Screening crystals of space group I4_1/amd for a target band gap

This search targets a band gap of 1.58 eV, within 0.20 eV, among 8 crystals of space group I4_1/amd. Each candidate is calculated separately with r2SCAN in the unnamed plane-wave code.

For each candidate, the mean nearest-neighbour distance is known from earlier calculations and is listed below.

| candidate | mean nearest-neighbour distance (Å) |
|---|---|
| BaCu2O2 | 1.986 |
| NdAgO2 | 2.378 |
| ScAsO4 | 1.761 |
| DyAgO2 | 2.295 |
| MgWO4 | 1.819 |
| TiO2 | 1.933 |
| SrWO4 | 1.902 |
| CaWO4 | 1.873 |

Earlier results for crystals of space group I4_1/amd show that a larger mean nearest-neighbour distance mostly goes with a smaller band gap, which guides the choice of candidates.

We start with ScAsO4, which gives 4.70 eV. The value is too high. Next comes BaCu2O2, with a larger mean nearest-neighbour distance of 1.986 Å, giving 1.58 eV. With the target of 1.58 eV met, this crystal is the one sought, found after two runs.